Among 9 crystals that contain yttrium, a crystal is sought whose mean nearest-neighbour distance is 2.26 Å ± 0.03 Å. Candidates are calculated one by one with MACE-MPA-0 in MACE 0.3.16.

The mean atomic mass of each candidate, known beforehand, is given in the table.

```
candidate     structure  mean atomic mass (u)
YIn2Cu3O6          C2/m                  50.4
Y3Zn2Au          P4/mmm                  99.1
YAu2Si2          I4/mmm                 107.8
YSc2InN4          I-4m2                  43.7
YAlSe3              R32                  70.6
YPtSn      half-Heusler                 134.2
Ba2YTaO6         P4/mmm                  64.1
YAg3Si2          P6/mmm                  78.1
YAlO3               R32                  32.8
```

For crystals that contain yttrium, earlier results indicate that the mean nearest-neighbour distance is mostly larger where the mean atomic mass is higher. The search uses this as a guide.

Run 1: YAlSe3, 2.65 Å.

The result exceeds the target. The next candidate has a lower mean atomic mass: YAlO3 (32.8 u), giving 2.03 Å.

A linear estimate gives about 46.8 u for the mean atomic mass required. Among the candidates not yet calculated, YSc2InN4 is closest at 43.7 u. Its result is 2.26 Å.

With this result the crystal matches the target of 2.26 Å within the tolerance, and the search stops.